Dependence of the minimum direct gap of GeSn3O8 (Immm) on the biaxial strain in the (100) plane

For GeSn3O8 (Immm), the biaxial strain in the (100) plane is varied until the calculated minimum direct gap equals 2.64 eV within 0.01 eV. All runs use HSE06@PBE in GPAW 26.7.0. Before these calculations, the structures had been relaxed with r2SCAN. Calculations are available only at the settings 0, +0.5, +1 and +1.5 %.

The search begins at 0 %, where the result is 2.78 eV. First run: extreme setting, value too high. Only the settings on one side remain, so +0.5 % comes next. Result: 2.73 eV.

A linear estimate from the last two results places the target near +1.40 %. The closest setting that can be used is +1.5 %, and it yields 2.64 eV. Since this value is within the tolerance of the target value, no further runs are needed.